**Finding the strain along [001] under uniaxial stress that gives SrC2 (I4/mmm) a target volume per atom**

The task is to find the strain along [001] under uniaxial stress that gives SrC2 (I4/mmm) a volume per atom of 19.625 Å³, to within 0.020 Å³. The runs use PBE in GPAW. Calculations are available only at the following settings: 0, +1, +2 and +3 %.

The first run, at 0 %, gives 19.236 Å³. So far the result is too low. It is known that stretching a crystal usually gives it more volume. The search therefore continues with +1 % and obtains 19.371 Å³. From the last two runs, a linear estimate gives about +2.9 %. The closest available setting, +3 %, yields 19.639 Å³. That falls within the tolerance, which ends the search. It took three runs in total.